# Biaxial strain in the (001) plane as a means of setting the band gap of Cs2AgSbBr6 (Fm-3m)

Calculations with r2SCAN in VASP are used to locate the biaxial strain in the (001) plane at which the band gap of Cs2AgSbBr6 (Fm-3m) reaches 0.869 eV to within 0.010 eV. Runs are limited to -3, -2, -1 and 0 %, and no intermediate settings are available.

Starting at 0 %, we obtain 1.105 eV. At the extreme setting used first, the value was too high. Settings on one side are therefore the only ones left, and -2 % was tried next. It gave 0.951 eV. A straight line through the last two runs reaches the target at about -3.1 %. The nearest available setting is -3 %, which gives 0.869 eV. This agrees with the target of 0.869 eV within the tolerance, and the search ends after three runs.